# Target strain normal to the plane for TaCu3As2I2 (Cmm2): scan of biaxial strain in the (010) plane

The strain normal to the plane of TaCu3As2I2 (Cmm2) is to reach 0.84 % within 0.10 %. The biaxial strain in the (010) plane needed is found by calculations with PET-MAD-S 1.6 in UPET. Only the settings -1.5, -0.75, +0.75 and +1.5 % are available for runs.

The first run, at +1.5 %, gives -1.22 %. As a crystal that is stretched in a plane usually gets thinner across it, a value that is too low points to -0.75 %. That run gives 0.59 %.

Right direction, not far enough. Next -1.5 %: 1.24 %. The target 0.84 % lies between the results for -1.5 % and -0.75 %, yet both miss the tolerance. The nearest is -0.75 %, at 0.59 %. Interpolating linearly gives roughly -1.04 %.

Each run above, listed in sequence:

\begin{tabular}{lr}
\hline
strain (\%) & normal strain (\%) \\
\hline
1.5 & -1.22 \\
-0.75 & 0.59 \\
-1.5 & 1.24 \\
\hline
\end{tabular}